At what strain along [001] under uniaxial stress does the mean nearest-neighbour distance of B8SbAsP6 (Amm2) reach 1.965 Å, within 0.001 Å? We answer this with calculations using PET-OMAD-S in UPET 0.3.1. Only the following settings are available for runs: -3.6, -2.4, -1.2 and 0 %.

The first run, at 0 %, gives 1.974 Å. Here stretching a crystal usually moves its atoms apart. With the value so far too high, that places the next run at -2.4 %, and the result there is 1.965 Å. Since this is within the tolerance, the search is finished after two runs.